Dependence of the in-plane stress of ScNbO4 (P2/c) on biaxial strain in the (001) plane

Problem: find the biaxial strain in the (001) plane at which the in-plane stress of ScNbO4 (P2/c) reaches -3.144 GPa within 0.600 GPa. The in-plane stress is calculated with PBEsol in CP2K 2026.2. The set of permitted settings is restricted to -2, -1, +1 and +2 %.

The search begins at +2 %, where the value obtained is 5.460 GPa.
It is known that more stretching needs more tensile stress. With the present value too high, the next run uses -1 % and gives -3.043 GPa.
The deviation from -3.144 GPa is within the tolerance. The search is complete after two runs.